We determine, through calculations with LDA in GPAW, the biaxial strain in the (0001) plane at which the mean nearest-neighbour distance of HfPbO3 (R3m) equals 2.0936 Å within 0.0009 Å. Runs were possible at -1, 0, +1 and +2 % and at no other settings, which limits the question to these points.

The first run, at 0 %, gives 2.0874 Å. The value so far was too low. Because stretching a crystal usually moves its atoms apart, the next run used +1 %, which gave 2.0934 Å. The result falls within the tolerance, which ends the search after two runs.